# Selection by ionisation energy from films with (110) faces that contain sulfur

Among 11 films with (110) faces that contain sulfur, which one has an ionisation energy of 3.875 eV to within 0.090 eV? I find out by calculating candidates one by one with PBEsol, in VASP 6.6.1. The mean nearest-neighbour distance of each candidate is known from earlier calculations and is listed below.

```
candidate       crystal structure                    film  mean nearest-neighbour distance (Å)
Mg2SeS(110)                P4/mmm                  13.3 Å                               2.6005
Li2S(110)            antifluorite                  16.0 Å                               2.4180
SrS(110)                rock salt                   4.2 Å                               2.7863
CsRbPt3S4(110)               Fmm2                   5.5 Å                               2.4948
AgGaS2(110)                 I-42d                   8.0 Å                               2.2912
ZnCdTeS(110)                    –   9 Å, S at the surface                               2.4503
MgS(110)                rock salt                  20.1 Å                               2.5372
Cd2As2SO6(110)                  –  11 Å, S at the surface                               1.8348
HgS(110)              zinc blende                   4.2 Å                               2.4604
BaS(110)                rock salt                  20.2 Å                               3.1065
PdPtS2(110)                  Pmm2                   9.0 Å                               2.2626
```

Among films with (110) faces that contain sulfur, a larger mean nearest-neighbour distance has mostly gone with a lower ionisation energy in earlier results. I let this guide which candidate to try.

AgGaS2(110) comes first and gives 5.974 eV.

To bring the value down I take BaS(110), whose mean nearest-neighbour distance of 3.1065 Å is larger. It yields 3.838 eV.

This is the crystal I was looking for.